The minimum optical phonon frequency of 12 crystals that contain copper is computed candidate by candidate at the LDA level in GPAW until a value of 121 cm⁻¹ within 4 cm⁻¹ is obtained. Below, the candidates are given with the volume per atom known from earlier calculations.

```
candidate  structure  volume per atom (Å³)
CoCu2       fluorite                 12.78
CuBSe2          P3m1                 16.58
Al2CoCu       P4/mmm                 11.71
NaCuS         P4/nmm                 15.64
AlCu3          Fm-3m                 11.65
GaCuS2        P4/mmm                 14.96
AlCuSeS          R3m                 19.19
Al2NiCu        P-6m2                 12.36
AlCuPt          Imm2                 13.06
Cu2Au      CdI2 type                 13.37
SrCu5         P6/mmm                 14.81
SrCu2Se2      I4/mmm                 18.79
```

In previous results for crystals that contain copper, the volume per atom and the minimum optical phonon frequency tend to move in opposite directions, so a larger volume per atom is taken to indicate a lower minimum optical phonon frequency when candidates are selected.

Calculation of the first candidate, SrCu2Se2, gives 79 cm⁻¹.

A smaller volume per atom is sought next because the value is too low, and CuBSe2, with a volume per atom of 16.58 Å³, gives 67 cm⁻¹.

This result for CuBSe2 runs counter to the rule of thumb, so the volume per atom cannot be the sole determining factor. The search continues with the remaining candidates. As the result is too low, Cu2Au is calculated next, its volume per atom of 13.37 Å³ being smaller. It yields 77 cm⁻¹.

The result lies below the target, and the next candidate is therefore AlCu3, whose volume per atom is smaller at 11.65 Å³. A value of 166 cm⁻¹ is obtained.

A straight line through the last two results places the target at a volume per atom of about 12.52 Å³. Of the remaining candidates, Al2NiCu (12.36 Å³) lies closest and gives 119 cm⁻¹.

The target of 121 cm⁻¹ is thus met by this crystal, and no further candidates were examined.